## Screening crystals of space group Pmmm for a target formation energy

The task is to find, among 9 crystals of space group Pmmm, a crystal whose formation energy is −2.985 eV/atom within 0.100 eV/atom. Each candidate is calculated in turn with LDA, using SIESTA.

The following table lists the mean nearest-neighbour distance of the candidates, as found in earlier calculations.

```
candidate   mean nearest-neighbour distance (Å)
Ti2NbVS8                                  2.334
TaCoIrRu                                  2.647
ZrHfTi2N4                                 2.172
AlIn3AsP3                                 2.626
HfV2WO8                                   1.945
Ti2Pb2P3F3                                2.312
Co3NiSi8                                  2.282
Ti2NbVO8                                  1.945
Ta2NbWO8                                  1.986
```

Earlier results for crystals of space group Pmmm show that those with a larger mean nearest-neighbour distance mostly have a higher formation energy. We use this to guide the choice.

The search opens with Ti2NbVO8, which gives −3.205 eV/atom.

The result is below the target. The next candidate should have a larger mean nearest-neighbour distance, and Ta2NbWO8, at 1.986 Å, gives −2.927 eV/atom.

This is the crystal we were looking for, so the search ends here.